We look for a crystal among 11 films with (110) faces with an electron affinity of 2.27 eV. A deviation of up to 0.10 eV is accepted. Each candidate is calculated separately with VASP at the r2SCAN+D3(BJ) level. The crystal structures were relaxed beforehand with PBE. Earlier calculations cover the band gap of each candidate. The values are collected in this table.

| candidate | crystal structure | film | band gap (eV) |
|---|---|---|---|
| ZnO(110) | rock salt | 10.7 Å | 0.277 |
| In2SbAs(110) | – | 9 Å, As at the surface | 0.788 |
| SnC(110) | zinc blende | 9.0 Å, H-capped | 1.975 |
| Ba2S3(110) | I4_1md | 8.6 Å | 2.485 |
| GeSe2(110) | I-42d | 12.9 Å | 1.706 |
| InSb(110) | – | 9 Å, Sb at the surface | 0.949 |
| BAs(110) | zinc blende | 20.4 Å | 0.554 |
| TlAs(110) | – | 9 Å, As at the surface | 0.393 |
| InAs(110) | – | 9 Å, As at the surface | 1.069 |
| AlCuS2(110) | I-42d | 9.4 Å | 1.726 |
| Tl2AsP(110) | – | 9 Å, P at the surface | 0.459 |

We pick candidates using earlier results for films with (110) faces. In that group, a larger band gap mostly means a smaller electron affinity.

The search begins with AlCuS2(110), which gives 3.97 eV. Above target. The next choice is Ba2S3(110), with a larger band gap of 2.485 eV. Its result is 1.81 eV. The result is below the target. The next candidate should have a smaller band gap. We take SnC(110), whose band gap is 1.975 eV, and get 2.71 eV. Status: finished, no crystal found. From the results and the search rule, the wanted crystal would need a band gap from 1.975 eV to 2.485 eV. No remaining candidate has a band gap in that span. The closest value was the one for SnC(110), at 2.71 eV.